Which of these 11 crystals that contain copper has a basal-plane thermal expansion coefficient at 300 K of 10.6 ×10⁻⁶/K, within 0.9 ×10⁻⁶/K? I answered this with PET-OMAD-S calculations in UPET 0.3.1, one candidate after another.

Below is the Debye temperature of each candidate, taken from earlier calculations.

| candidate | structure | elastic Debye temperature (K) |
|---|---|---|
| AlNiCu | P3m1 | 432 |
| GaCuO2 | P6_3/mmc | 448 |
| NiCuSb2 | P-3m1 | 278 |
| Al3Cu | P4/mmm | 418 |
| TiAlCu | P3m1 | 342 |
| Al2CuPt | P-6m2 | 314 |
| CuPt | WC type | 298 |
| LuCuS2 | P3m1 | 217 |
| AlCuO2 | P6_3/mmc | 599 |
| K3Cu3P2 | R-3m | 223 |
| CuPtSb2 | P-3m1 | 221 |

For crystals that contain copper, earlier results suggest that the basal-plane thermal expansion coefficient at 300 K is mostly smaller when the Debye temperature is higher. I pick the next candidate with this in mind.

The first candidate is CuPt, and its basal-plane thermal expansion coefficient at 300 K comes out as 12.8 ×10⁻⁶/K. The result is too high. Next is Al2CuPt, whose Debye temperature is higher at 314 K, and it gives 12.2 ×10⁻⁶/K. To bring the value down I go to a higher Debye temperature: TiAlCu at 342 K gives 25.1 ×10⁻⁶/K. The result for TiAlCu moved away from the target, against the rule of thumb, so the Debye temperature is not all that counts. I continue the search. To bring the value down I go to a higher Debye temperature: GaCuO2 at 448 K gives 11.2 ×10⁻⁶/K. This crystal meets the target within the tolerance, and I stopped after four runs.